### Screening crystals of space group P3m1 by volume per atom

The task is to find, among 9 crystals of space group P3m1, one whose volume per atom is 21.84 Å³ within 0.70 Å³. The volume per atom comes from MACE-MPA-0 calculations in MACE, run for one candidate at a time. Here is the mean atomic mass for all candidates, which was known beforehand.

```
candidate   mean atomic mass (u)
AlGa4InSb6                    96
Al7BN8                        19
AgInTe2                      119
InAgSeO                       79
Hf2SnPb3O9                    83
SrHfCO                        74
Cu2TeSe                       83
Si12Sn3C                      44
Si4Sn5C7                      49
```

Earlier results for crystals of space group P3m1 show that those with a higher mean atomic mass mostly have a larger volume per atom. That guides the choice of the next candidate.

I started with Cu2TeSe and got a volume per atom of 22.75 Å³. Too high. The next candidate is InAgSeO, whose mean atomic mass is lower at 79 u, and it gives 21.38 Å³. That is within the tolerance, so this crystal is the one being looked for.